Search over strain along [0001] under uniaxial stress for a target maximum zone-centre phonon frequency without LO shift of MgZnSe2 (P-6m2)

This search looks for the strain along [0001] under uniaxial stress that gives MgZnSe2 (P-6m2) a maximum zone-centre phonon frequency without LO shift of 331.92 cm⁻¹ ± 0.60 cm⁻¹. The runs are made with PBEsol in VASP 6.6.1. Runs are possible only at 0, +1, +2 and +3 %.

The first run, at +1 %, gives 324.41 cm⁻¹. The value is below the target. With one point the direction is unknown. A second run at +2 % gives 328.17 cm⁻¹. A straight line through the last two runs reaches the target near +3.0 %. The nearest available setting is +3 %, which gives 331.68 cm⁻¹. This matches the target of 331.92 cm⁻¹ within the tolerance. The search stops here.